Crystals of space group Cm: selection by Debye temperature

For 14 crystals of space group Cm, the question is which one reaches a Debye temperature of 756.75 K within 30.00 K. One candidate after another is calculated with PET-OMat-S, using UPET 0.3.1.

Earlier calculations give the volume per atom of each candidate, as listed below.

| candidate | volume per atom (Å³) |
|---|---|
| TiWSnTe6 | 29.15 |
| AlGaInN3 | 12.68 |
| In4SbAs2P | 30.47 |
| CsGeBr2Cl | 37.19 |
| Co3Rh2Ir | 12.70 |
| Y2Sc3AlN6 | 12.29 |
| Si4PbC5 | 11.79 |
| Sn2Bi2Se5 | 30.53 |
| Al2Ga3InN6 | 12.02 |
| MgZn3Se4 | 24.46 |
| NaLiSi4N6 | 10.40 |
| Si3Sn2C3 | 15.55 |
| GaIn3Sb4 | 34.88 |
| ScGa2In3N6 | 14.35 |

For crystals of space group Cm, earlier results indicate that the Debye temperature is mostly lower where the volume per atom is larger. This trend guides the choice.

For the first candidate, ScGa2In3N6, the Debye temperature comes out as 443.82 K. The value is below the target. Moving to a smaller volume per atom, the search turns to NaLiSi4N6 (10.40 Å³), which gives 946.36 K. According to a linear estimate from the last two results, the target corresponds to a volume per atom of about 11.89 Å³. The nearest remaining candidate is Si4PbC5, at 11.79 Å³, which yields 760.61 K. This crystal is therefore the one sought, and the search ends.